To find which of 12 crystals that contain mercury reaches a mean nearest-neighbour distance of 2.5563 Å (within 0.0200 Å), candidates were run one by one with r2SCAN+D4 in VASP 6.6.1.

Already available for all candidates is the mean atomic mass, shown below.

```
candidate           mean atomic mass (u)
CdHg3Te3S (Pmm2)                   141.1
HgSb (Pbca)                        161.2
MgHg3Te4 (P-43m)                   142.1
Hg4Se3S (P-43m)                    133.9
CdHg4S5 (I-4m2)                    107.5
MgHgCl4 (P-4m2)                     61.1
HgSe (zinc blende)                 139.8
HgSCl (P2_1/m)                      89.4
HgBr (I4/mmm)                      140.2
Hg4Te3Se (P3m1)                    158.0
MgHgO2 (P3m1)                       64.2
MgHgTe2 (P-4m2)                    120.0
```

As earlier results for crystals that contain mercury show, a higher mean atomic mass usually means a larger mean nearest-neighbour distance. Candidates are chosen with this in mind. First up is HgSb, at 2.7713 Å. That is too high, so a crystal with a lower mean atomic mass is next: MgHgTe2, with a mean atomic mass of 120.0 u. It gives 2.7964 Å. Against expectation, MgHgTe2 lands further from the target. Mean atomic mass alone does not decide the outcome, and the search goes on. With the result too high, the search moves to HgSCl, whose mean atomic mass is 89.4 u, a lower value. It yields 2.3578 Å. From the last two results, a linear estimate calls for a mean atomic mass of roughly 103.2 u. Next is CdHg4S5, with 107.5 u, returning 2.5541 Å. The crystal meets the requirement, so no further candidates are checked. Total: four runs.